Calculations with PBEsol in Quantum ESPRESSO are used to determine the pressure at which Mn3Ni7PdPt (Pmmm) has a lattice parameter c of 10.37 Å, within 0.01 Å. Because the runs were restricted to 0, 1.5, 3 and 6 GPa, intermediate settings are not considered here.

Starting at 0 GPa, the calculation returns 10.49 Å.

As the result is too high and pressure usually shortens the lattice parameters, the search moves to 1.5 GPa. That run gives 10.46 Å.

A linear estimate based on the last two results gives about 6.0 GPa. At 6 GPa, the nearest available setting, the value is 10.37 Å.

Since the target of 10.37 Å is met within the tolerance, the search stops here.

Listed in the table that follows are all of the runs discussed above, from first to last.

| pressure (GPa) | c (Å) |
|---|---|
| 0 | 10.49 |
| 1.5 | 10.46 |
| 6 | 10.37 |